This search determined the biaxial strain in the (001) plane at which the mean nearest-neighbour distance of Ti3CoPd2Ge3 (Amm2) equalled 2.4793 Å within 0.0004 Å, using r2SCAN in VASP 6.6.1. At no setting other than -0.5, 0, +0.5 and +1 % was a run possible.

The first run, at 0 %, gave 2.4757 Å.

+0.5 % was tried next and gave 2.4792 Å. It had been chosen because the value was too low and because stretching a crystal usually moves its atoms apart. With this value inside the tolerance, the search was complete after two runs.